The search covers 11 films that contain phosphorus, and ends when a candidate with an electron affinity of 4.521 eV, within 0.100 eV, is found. Each r2SCAN calculation is done in GPAW 26.7.0. The band gap of each candidate, known from earlier calculations, is listed below.

| candidate | crystal structure | film | band gap (eV) |
|---|---|---|---|
| In3AsP2(010) | Imm2 | 18.9 Å | 1.00 |
| RhPSe(001) | P2_13 | 11.6 Å | 0.28 |
| CaZn2P2(10-11) | P-3m1 | 12.3 Å | 1.26 |
| Al2SbP(11-20) | R3m | 12.4 Å | 0.93 |
| Sr3P4(010) | Fdd2 | 4.3 Å | 1.63 |
| AlP(11-20) | wurtzite | 7.7 Å | 2.30 |
| AlIn2As2P(010) | Imm2 | 18.7 Å | 1.32 |
| CaCd2P2(11-20) | P-3m1 | 8.5 Å | 1.07 |
| Cd2PI(11-20) | P3m1 | 6.5 Å | 1.79 |
| Ca2PI(11-20) | R-3m | 12.9 Å | 1.79 |
| TaNbAsP(010) | Imm2 | 3.4 Å | 0.17 |

For films that contain phosphorus, previous results suggest that the electron affinity is mostly smaller when the band gap is larger, and the candidates are chosen with this in mind.

The search starts with CaZn2P2(10-11), which gives 3.767 eV. The result falls short of the target, so a crystal with a smaller band gap is needed. Al2SbP(11-20), with 0.93 eV, gives 4.200 eV. Since this lies below the target, the next candidate is RhPSe(001), with a smaller band gap of 0.28 eV. It gives 4.893 eV. The search ended without a match. Going by the results so far and the rule that guided the search, the wanted crystal should have a band gap between 0.28 eV and 0.93 eV, but none of the untried candidates falls within that range. The closest result was that of Al2SbP(11-20), at 4.200 eV.